Among 8 crystals of space group P4mm, I looked for one with a minimum direct gap of 2.06 eV (within 0.02 eV), calculating candidates one by one with LDA+U in SIESTA 5.4.2.

The volume per atom of each candidate is known from earlier calculations and is listed below.

| candidate | volume per atom (Å³) |
|---|---|
| HfTi2Pb3O9 | 12.61 |
| CaHfPb2O6 | 14.30 |
| Ti2SnPb3O9 | 12.61 |
| CaZrPb2O6 | 14.52 |
| ZrTi2Pb3O9 | 12.74 |
| HfTiPb2O6 | 12.90 |
| CaTiPb2O6 | 13.42 |
| ZrTiPb2O6 | 13.12 |

For crystals of space group P4mm, previous results indicate that the volume per atom and the minimum direct gap tend to move in opposite directions: where the volume per atom is larger, the minimum direct gap is mostly smaller. This informs the order of candidates.

The calculation for CaTiPb2O6, the first candidate, gives 1.78 eV.

Since the result is below the target, I chose a crystal with a smaller volume per atom, namely HfTi2Pb3O9 (12.61 Å³), which gave 2.06 eV.

This crystal is accordingly the one that was being looked for, and no further candidates need to be examined.